The task is to find, among 17 point defects in crystals that contain selenium, one with a change in volume per atom of -1.1 %, give or take 0.2 %. Each candidate is calculated in turn with r2SCAN+D3(BJ) in VASP 6.6.1.

For each candidate, the distance to the site's neighbours comes from earlier calculations. They are listed below.

```
candidate,crystal structure,defect,mean distance to neighbours (Å)
Mo4Se5S3,P3m1,"Sc-doped, cell of 36 atoms",2.59
VWSe2S2,P3m1,"N-doped, cell of 24 atoms",2.00
MoSe2,P6_3/mmc,12.5% In,2.67
NbWSe2S2,P-6m2,12.5% Sb,2.89
ZrTiSe4,P2/m,25% Bi,3.00
W4Se5S3,P3m1,11.1% As,2.52
Hf3SeS5,P3m1,"Cl-doped, cell of 36 atoms",2.65
Ga4Se3S,Pm,"Br-doped, cell of 32 atoms",2.64
GaInSe2,P3m1,25% Sn,2.81
SnSe2,CdI2 type,"Al-doped, cell of 27 atoms",2.60
TaWSe2S2,P3m1,"P-doped, cell of 24 atoms",2.41
Zr3Se4S2,P-3m1,"As-doped, cell of 36 atoms",2.66
GaIn3TeSe3,P3m1,8.33% Si,2.42
Zn5SeS4,R3m,25% P,2.36
Ga3Se2S,P3m1,"As-doped, cell of 36 atoms",2.38
TiMoSe4,P-6m2,"V-doped, cell of 24 atoms",2.50
Sb4Te5Se,R3m,"S-doped, cell of 40 atoms",2.70
```

Earlier results for point defects in crystals that contain selenium show a pattern. Those with a larger distance to the site's neighbours mostly have a larger change in volume per atom. That helps steer the search. The first candidate is GaInSe2 with 25% Sn. Its change in volume per atom comes out at 1.2 %. The result is too high. The next pick is Sc-doped Mo4Se5S3, with a smaller distance to the site's neighbours of 2.59 Å. It returns 1.6 %. The guide misleads here. The result for Sc-doped Mo4Se5S3 moved away from the target, showing that the distance to the site's neighbours is not everything. We keep going. Since the result is above the target, a crystal with a smaller distance to the site's neighbours comes next. Zn5SeS4 with 25% P, at 2.36 Å, gives 0.0 %. This is above the target. A candidate with a smaller distance to the site's neighbours should help, and N-doped VWSe2S2 has one, at 2.00 Å. Its result is -1.1 %. That result is close enough to the target of -1.1 %. The search ends with this crystal.